## Identification of a crystal with a given ionisation energy among films that contain magnesium

The question addressed was which of 11 films that contain magnesium attains an ionisation energy of 6.340 eV, within 0.080 eV. The ionisation energy was calculated successively for single candidates, using r2SCAN+rVV10 with VASP. The calculations were based on structures relaxed in advance with r2SCAN. The candidates are listed below together with their band gap, taken from earlier calculations.

| candidate | crystal structure | film | band gap (eV) |
|---|---|---|---|
| Mg2TaN3(010) | C2/m | 13.9 Å | 0.55 |
| Mg2SeS(110) | P4/mmm | 8.0 Å | 2.93 |
| KMgBi(100) | P4/nmm | 12.2 Å | 0.75 |
| MgZnO2(11-20) | P3m1 | 4.9 Å | 2.67 |
| MgZn4S5(11-20) | R3m | 5.8 Å | 3.20 |
| Mg4PBr5(10-10) | P-62m | 6.8 Å | 3.09 |
| MgSiN2(11-20) | R-3m | 4.2 Å | 0.83 |
| MgSiAs2(110) | I-42d | 6.3 Å | 0.59 |
| MgCd2C3N6(010) | C2/m | 15.5 Å | 2.57 |
| MgBeHgS3(11-20) | P3m1 | 7.7 Å | 2.29 |
| MgHf2O5(001) | Cmcm | 5.2 Å | 3.78 |

For films that contain magnesium, it was found earlier that the ionisation energy is mostly higher where the band gap is larger. This trend is used in selecting candidates. The first candidate was MgBeHgS3(11-20), for which an ionisation energy of 6.049 eV was obtained. The value falls short of the target. Accordingly, MgZnO2(11-20), whose band gap is larger at 2.67 eV, was calculated next and yielded 5.842 eV. Against expectation, the value for MgZnO2(11-20) lies further from the target. Evidently the band gap does not determine the outcome alone. The search was continued. A result below the target was obtained, so MgZn4S5(11-20) was selected, having a larger band gap of 3.20 eV. The calculation gave 6.346 eV. The target of 6.340 eV is thus met within the tolerance, and the search is concluded after three runs.